Which of 9 crystals of space group P3m1 that contain antimony has an elastic constant C33 of 66 GPa, within 1 GPa? The candidates were calculated one at a time with SevenNet-l3i5 in SevenNet 0.13.0 to answer this.

The following table gathers the mean nearest-neighbour distance of the candidates, taken from earlier calculations.

```
candidate  mean nearest-neighbour distance (Å)
In2SbP                                  2.6677
Ga3SbAsP                                2.4575
In3SbAs2                                2.7104
Al2InSb3                                2.7211
In3SbAsP                                2.6671
BaCd2BiSb                               3.0882
Al3SbAsP                                2.4758
Ga2SbAs                                 2.5402
AlGaSbAs                                2.5349
```

Earlier results for crystals of space group P3m1 that contain antimony show that those with a larger mean nearest-neighbour distance mostly have a lower elastic constant C33, and this guided the choice of candidates.

1. The search begins with AlGaSbAs, which gives an elastic constant C33 of 101 GPa.
2. The value is too high, which points to a crystal with a larger mean nearest-neighbour distance, and In3SbAs2, whose mean nearest-neighbour distance is 2.7104 Å, yields 73 GPa.
3. The two most recent results, joined by a straight line, point to a mean nearest-neighbour distance near 2.7543 Å, and Al2InSb3, with 2.7211 Å the closest of those left, gives 66 GPa.

This is the crystal that was sought, and the search ends here.